This section determines the pressure for which WSnO5 (I4mm) attains a lattice parameter a of 5.2511 Å, to within 0.0009 Å, using r2SCAN calculations in the unnamed code. For this question, the available settings are 0, 5, 10, 15 and 20 GPa. Runs at any setting in between cannot be made.

The first calculation, at 0 GPa, gives 5.2815 Å.
So far the value is too high. Since pressure usually shortens the lattice parameters, the next setting should lie on the side that corrects this, and 10 GPa was chosen. It gave 5.2515 Å.
This is within the tolerance, and the search ends here after two runs.